# Maximum zone-centre phonon frequency without LO shift across crystals of three elements: search for a target value

Candidates come from a set of 12 crystals of three elements, and PBEsol calculations in the unnamed plane-wave code give the maximum zone-centre phonon frequency without LO shift of each in turn until one reaches 801.4 cm⁻¹, within 30.0 cm⁻¹.

For each candidate, earlier calculations supply the mean nearest-neighbour distance, shown in the table that follows.

\begin{tabular}{lr}
\hline
candidate & mean nearest-neighbour distance (Å) \\
\hline
BaTiO3 (P2\_1/m) & 1.97 \\
ThPtSn (half-Heusler) & 2.92 \\
TaNbMo4 (Cmmm) & 2.73 \\
PtIrSi2 (Pmc2\_1) & 2.40 \\
TaNbAl2 (I4/mmm) & 2.81 \\
InAgSn (R3m) & 2.93 \\
Ti2TaMo3 (P4/mmm) & 2.73 \\
BeInN (Cmce) & 1.88 \\
Fe5Ni4Pt (P4/mmm) & 2.49 \\
ScVN2 (R-3m) & 2.10 \\
AgSnAs (P4\_2/mmc) & 2.61 \\
VMo3N4 (P-3m1) & 2.12 \\
\hline
\end{tabular}

Among crystals of three elements, a larger mean nearest-neighbour distance mostly goes with a lower maximum zone-centre phonon frequency without LO shift, according to earlier results. The search uses this to choose among the candidates.

The search begins with InAgSn. Its maximum zone-centre phonon frequency without LO shift comes out at 124.5 cm⁻¹. This is too low, so the next candidate has a smaller mean nearest-neighbour distance: ScVN2, at 2.10 Å. It gives 651.9 cm⁻¹. Since the value is too low, the next choice is BeInN, with a smaller mean nearest-neighbour distance of 1.88 Å. The calculation returns 1038.3 cm⁻¹. A linear estimate from the last two results points to a mean nearest-neighbour distance near 2.01 Å. The closest remaining candidate is BaTiO3, at 1.97 Å, and it yields 812.6 cm⁻¹. The search therefore ends with this crystal as the one sought.